# Tuning the mean nearest-neighbour distance of CaSnO3 (R-3) by pressure

At which pressure does the mean nearest-neighbour distance of CaSnO3 (R-3) come to 2.114 Å? The tolerance is 0.002 Å. Runs are done with PBE+D3(BJ) in SIESTA. The available settings are 0, 3, 6, 9 and 12 GPa. No others can be run.

The search starts at 0 GPa, which gives 2.129 Å. Pressure usually brings the atoms closer together. The value so far is too high. So 6 GPa is tried next. It gives 2.102 Å. A straight line through the last two runs reaches the target at about 3.3 GPa. The nearest available setting is 3 GPa. It gives 2.115 Å. The value is within the tolerance. The target was 2.114 Å. Runs made: three runs.